Finding a suitable minimum direct gap among crystals of three elements

The question was which of 13 crystals of three elements would reach a minimum direct gap of 0.526 eV, to within 0.090 eV. To answer it, the minimum direct gap was calculated for one candidate after another with PBEsol+D3(BJ), using GPAW. Before these calculations, all structures had been relaxed with PBEsol.

The mean atomic mass of each candidate was already known and is listed in the following table.

```
candidate  structure  mean atomic mass (u)
ZnSiP2         I-42d                  38.9
MgCd2S3         Imm2                  57.6
AlInO3           R32                  38.0
RbKO          P4/nmm                  46.9
GaInP2          P3m1                  61.6
AgHS          Pmc2_1                  47.0
AlHSe2          Pnma                  46.5
CaMg2Bi2       P-3m1                 101.3
AlAgO2      P6_3/mmc                  41.7
AlBiO3           R3m                  56.8
SiGeO4      P2_12_12                  27.5
SrZn2P2        P-3m1                  56.1
Al2InSb3        P3m1                  89.0
```

Among crystals of three elements, a higher mean atomic mass had mostly come with a smaller minimum direct gap in earlier results, so this trend was followed when picking candidates.

1. First, MgCd2S3 was calculated, giving a minimum direct gap of 1.659 eV.
2. To bring the value down, a candidate with a higher mean atomic mass was needed. The choice was Al2InSb3, at 89.0 u, and its result was 0.656 eV.
3. A linear estimate based on the last two results gave a mean atomic mass of about 93.1 u. The closest remaining candidate, CaMg2Bi2 at 101.3 u, gave 0.578 eV.

The result was within the tolerance, so this crystal was the one looked for.